Our question is which of 11 films that contain silicon has an ionisation energy equal to 5.84 eV, within a tolerance of 0.20 eV. We answer it by calculating one candidate at a time, with HSE06@PBE in GPAW. These calculations start from crystal structures that had been relaxed with PBEsol.

We start from earlier calculations, which provide the band gap of each candidate. The following table summarizes them.

```
candidate      crystal structure                     film  band gap (eV)
Mg2Si(111)                     –  15 Å, Mg at the surface            0.9
Si2Ge(11-20)               P-3m1          7.8 Å, H-capped            1.8
SiGe3(10-10)              P6_3mc         13.7 Å, H-capped            1.2
ZnSiN2(11-20)                R3m                    6.1 Å            2.8
LiSiNO(100)               Pca2_1                    5.2 Å            4.8
Si5S2O8(001)                   –    9 Å, S at the surface            4.2
SiGeO4(100)                 Cmmm                    9.1 Å            4.5
SiSn(110)            zinc blende         12.7 Å, H-capped            1.5
ZrSiC2(10-10)             P6_3mc                   14.3 Å            0.7
Si5Ge(010)                  Imm2          5.8 Å, H-capped            2.1
SiGe(11-20)                 P3m1          7.8 Å, H-capped            1.8
```

It helps to know a trend seen in earlier results for films that contain silicon: a larger band gap usually comes with a higher ionisation energy. We rely on this trend when picking candidates. A first calculation is made for Mg2Si(111). The result is 3.51 eV. We are below the target, so we look for a larger band gap. The choice falls on ZnSiN2(11-20), with 2.8 eV, which gives 6.64 eV. If we draw a straight line through the last two results, we expect the target near a band gap of 2.3 eV. The closest remaining crystal is Si5Ge(010) (2.1 eV), which yields 5.08 eV. After three runs, the search can be brought to a close. The results so far, read together with the guiding rule, place the band gap of the wanted crystal between 2.1 eV and 2.8 eV. None of the candidates not yet tried lies in this interval. The nearest value obtained was that of Si5Ge(010), at 5.08 eV.